InBPN (P3m1): vary thickness of a film with (11-20) faces until the minimum direct gap is 0.35 eV (tolerance 0.01 eV). Calculated with PW91 using SIESTA. Crystal structures were relaxed with PBE before these calculations. Runs are available only at 5.1, 6.8, 8.4 and 10.1 Å.

Run 1, at 6.8 Å: 0.54 eV.
Above target, direction unknown from one point. Second run at 5.1 Å gives 0.59 eV.
Reverse direction, to 10.1 Å: 0.35 eV.
This is within the tolerance around the target of 0.35 eV, so the search ends here after three runs.